# Screening crystals of three elements for a given Debye temperature

Which of these 10 crystals of three elements has a Debye temperature of 330.16 K, within 20.00 K? To find out, we calculate the Debye temperature candidate by candidate, with r2SCAN in VASP 6.6.1.

For every candidate the mean atomic mass is known in advance, as listed below.

```
candidate                 mean atomic mass (u)
ScTlSe2 (R-3m)                             102
Sc3AlN4 (P4/mmm)                            27
GeSn3O8 (Cmmm)                              46
SrCd2Bi2 (P-3m1)                           146
SrGa2P2 (P6_3/mmc)                          58
YbMg2Sb2 (P-3m1)                            93
Al4As3P (P-43m)                             45
AlB3P4 (Amm2)                               23
ScNiP (half-Heusler)                        45
KFeF3 (cubic perovskite)                    30
```

To choose among the candidates, we use a trend seen in earlier results for crystals of three elements: those with a higher mean atomic mass mostly show a lower Debye temperature.

The calculation for SrCd2Bi2 comes first and gives 151.38 K.

That lies below the target, so we look for a lower mean atomic mass. The choice is ScTlSe2, whose mean atomic mass is 102 u, and the result is 232.86 K.

From a linear estimate based on the last two runs, the target should lie at a mean atomic mass near 49 u. The closest candidate left is GeSn3O8, with 46 u. Its result is 593.19 K.

The last two results give a linear estimate. The target should lie at a mean atomic mass of about 87 u. Among those left, YbMg2Sb2 is closest at 93 u. It yields 259.98 K.

Since the value is too low, the next candidate should have a lower mean atomic mass. We take SrGa2P2, with 58 u, which gives 411.45 K.

At this point the search has found no crystal that fits. The wanted mean atomic mass should lie between 58 u and 93 u, as the results and the guiding rule indicate, and no candidate left to try lies in that range. Across five runs, the closest value was 259.98 K, for YbMg2Sb2.